# Selection among crystals of space group P4mm by mean nearest-neighbour distance

Among 9 crystals of space group P4mm, a crystal is sought whose mean nearest-neighbour distance is 2.082 Å ± 0.020 Å. Candidates are calculated one by one with LDA in VASP. The mean atomic mass of each candidate is already known and is listed below.

```
candidate	mean atomic mass (u)
Ti2V2SiGe	49.7
TiFeNiRe	87.2
Ba2SrTi3O9	43.3
TiNb2NiCu6	67.4
Fe3CoNiPt	80.0
NaNbO3	32.8
Ti2TaAl10W3	68.6
Zr2Ti2CuAg	74.9
TaNbCr2CN3	54.0
```

The choice is guided by earlier results for crystals of space group P4mm, in which a higher mean atomic mass was mostly accompanied by a larger mean nearest-neighbour distance.

1. The first candidate is TiNb2NiCu6, with a mean nearest-neighbour distance of 2.470 Å.
2. Too high. Next: Ba2SrTi3O9, with a lower mean atomic mass (43.3 u). Result: 2.088 Å.

With this result the crystal matches the target of 2.082 Å within the tolerance, and the search stops.